We determine the pressure at which the lattice parameter c of HfTi2O6 (C222) reaches 6.4105 Å to within 0.0030 Å, using PBE calculations in ABINIT 10.8.3. The settings considered here are limited to 0, 1, 2 and 4 GPa.

A first run is performed at 0 GPa and gives 6.4685 Å.

The result to date is too high. It is established that pressure usually shortens the lattice parameters, so the search continues with 1 GPa, for which a value of 6.4497 Å is obtained.

A linear estimate from the two latest runs gives approximately 3.1 GPa. Running at the nearest available setting, 4 GPa, yields 6.4093 Å.

This value meets the target within the tolerance, and no further calculations are required.